I looked for the share of Zn replaced by Cd that brings the maximum zone-centre vibration frequency of Zn3Sb2P4 (P-43m) to 310 cm⁻¹, within 3 cm⁻¹, using PBE in the unnamed plane-wave code. The calculations can only be done at 0, 33.3, 66.7 and 100 %. Any answer has to come from that set.

The first run, at 33.3 %, gives 288 cm⁻¹. The value is below the target, but a single run doesn't show the direction. A second run at 66.7 % gives 270 cm⁻¹. That moved the wrong way, so the next run is on the other side, at 0 %. It gives 309 cm⁻¹. That sits within the tolerance of the target, so no further runs are needed. Total: three runs.

Below is the full list of runs, in the same order as they were carried out.

\begin{tabular}{lr}
\hline
share replaced (\%) & max. vibration at Γ (cm⁻¹) \\
\hline
33.3 & 288 \\
66.7 & 270 \\
0 & 309 \\
\hline
\end{tabular}